### Computational screening of films with (110) faces that contain platinum by net spin moment per atom

Among 12 films with (110) faces that contain platinum, we search for one with a net spin moment per atom of 1.34 μB within 0.05 μB. Candidates are computed one by one using LDA in FLEUR MaX-R8.1. Before the present calculations, each structure was relaxed with PBEsol.

From earlier calculations, the density of states near the Fermi level of every candidate is already known and is given in the following table.

```
candidate     crystal structure                    film  DOS within 0.2 eV of the Fermi level (states/eV per atom)
Ni2AuPt(110)                  –  8 Å, Au at the surface                                                        1.6
NiPt(110)                P4/mmm                   7.6 Å                                                        1.8
FeNiPt2(110)               Pmmm                   8.6 Å                                                        1.2
CoPt(110)                     –  8 Å, Co at the surface                                                        1.5
Ni2Pt(110)                    –  8 Å, Pt at the surface                                                        1.8
MnFePt2(110)                  –  8 Å, Mn at the surface                                                        1.0
FePt2Ru(110)                  –  8 Å, Ru at the surface                                                        1.6
FePt(110)                P4/mmm                  11.4 Å                                                        0.9
Ni4PdPt(110)                  –  8 Å, Pd at the surface                                                        1.8
FeCoPt2(110)                  –  8 Å, Co at the surface                                                        1.2
FeNi4Pt(110)                  –  8 Å, Fe at the surface                                                        1.2
Ni4AuPt(110)                  –  8 Å, Au at the surface                                                        1.7
```

Earlier results for films with (110) faces that contain platinum indicate that those with a higher density of states near the Fermi level mostly have a smaller net spin moment per atom, which is used to guide the search.

Starting with CoPt(110) yields 1.10 μB.

Since the value is too low, FeCoPt2(110) is tried next, having a lower density of states near the Fermi level of 1.2 states/eV per atom. It yields 1.35 μB.

This crystal is the one sought, and the search ends after two runs.